The aim of this numerical experiment is to find, among 13 gold-doped crystals, one whose substitution energy is 0.4 eV within 0.1 eV. The substitution energy is calculated with PET-OMAD-S in UPET, one candidate at a time. The following table lists the change in volume per atom of each candidate, as known from earlier calculations.

\begin{tabular}{lrrr}
\hline
candidate & crystal structure & defect & change in volume (\%) \\
\hline
Cu3HgC & R-3m & Au-doped, cell of 35 atoms & -0.73 \\
Ag5Pb2O6 & P-31m & Au-doped, cell of 26 atoms & 0.02 \\
V3Pd & Pm-3n & Au-doped, cell of 32 atoms & 0.46 \\
ZnTe & wurtzite & Au-doped, cell of 36 atoms & 0.37 \\
ZnS & R3m & Au-doped, cell of 30 atoms & 0.92 \\
Mg2Cd3Ag3 & P-6m2 & Au-doped, cell of 24 atoms & -0.99 \\
LiMgHgPd & F-43m & Au-doped, cell of 32 atoms & -0.64 \\
GeTe & R3m & Au-doped, −1.5\% biaxial strain in the (0001) plane, cell of 32 atoms & -1.11 \\
PdPtSi & half-Heusler & Au-doped, cell of 24 atoms & 0.95 \\
NiPt4Si5 & P3m1 & Au-doped, cell of 30 atoms & 0.70 \\
Ag & fcc & Au-doped, cell of 27 atoms & 0.05 \\
AgW4 & I4/mmm & Au-doped, cell of 25 atoms & -0.04 \\
Zr3Tl & Pm-3n & Au-doped, cell of 32 atoms & -0.86 \\
\hline
\end{tabular}

Since earlier results for gold-doped crystals show a higher substitution energy mostly accompanying a larger change in volume per atom, this relation serves as a guide in the search.

The search starts with Au-doped Ag, whose substitution energy is calculated to be -0.2 eV. The result is below the target, so we continue with Au-doped V3Pd, a candidate with a larger change in volume per atom (0.46 %), and obtain 0.3 eV. The crystal therefore matches the target within the tolerance and is the one the search was looking for.